Search among 15 crystals of space group Pmc2_1 for a longitudinal speed of sound of 5.96 km/s within 0.09 km/s, calculating one candidate at a time with PET-OMat-S in UPET 0.3.1.

The candidates, with mean atomic mass as already known:

| candidate | mean atomic mass (u) |
|---|---|
| NiPdSn2 | 100.6 |
| NbPt2Si3 | 94.6 |
| TiIrSi2 | 74.1 |
| VMoGe4 | 72.9 |
| TaPt2Si3 | 109.2 |
| CoNiSiGe | 54.6 |
| PtIrSi2 | 110.9 |
| Ta2NbN3 | 82.8 |
| SiGeSn2N4 | 49.3 |
| VPt2Si3 | 87.6 |
| B2PN | 16.7 |
| HfVO4 | 48.9 |
| NiIrSi2 | 76.8 |
| VCo4Si | 52.5 |
| PdIrGe2 | 111.0 |

In earlier results for crystals of space group Pmc2_1, the longitudinal speed of sound is mostly lower when the mean atomic mass is higher. This is used to pick candidates.

The first candidate, VPt2Si3, gives 5.24 km/s. The value lies below the target, and a candidate with a lower mean atomic mass is taken: NiIrSi2 (76.8 u), which gives 5.56 km/s. By a straight line through the last two points, the target lies near 63.3 u in mean atomic mass. CoNiSiGe (54.6 u) is nearest and gives 5.96 km/s. This crystal lies within tolerance of the target, and the search is complete.